## Finding a target band gap among crystals of space group I-4

The question here is which of 9 crystals of space group I-4 reaches a band gap of 2.948 eV, within 0.100 eV. Candidates are calculated one after the other with r2SCAN, using VASP.

Listed below is the volume per atom for each candidate, known from calculations carried out earlier.

| candidate | volume per atom (Å³) |
|---|---|
| Zn4SiGeO8 | 11.742 |
| Zn2GeSnAs4 | 23.916 |
| HfSi5N8 | 10.434 |
| ZrSnSe4 | 32.934 |
| Ga2CdSe4 | 26.101 |
| GaInHgSe4 | 27.513 |
| Mg2VGaP4 | 21.984 |
| Tl2HgTe4 | 37.079 |
| NaIn2AgSe4 | 29.258 |

Within crystals of space group I-4, previous results show an opposite trend between the two properties: as the volume per atom increases, the band gap mostly decreases. The next candidate is chosen with this in mind.

Mg2VGaP4 is calculated first, with a result of 0.258 eV. To bring the result up, the search picks a crystal with a smaller volume per atom: HfSi5N8 (10.434 Å³). It gives 3.959 eV. Drawing a straight line through the last two points gives a volume per atom of roughly 13.589 Å³ for the target, and the nearest remaining candidate, Zn4SiGeO8 (11.742 Å³), yields 2.928 eV. This crystal meets the target of 2.948 eV, which ends the search.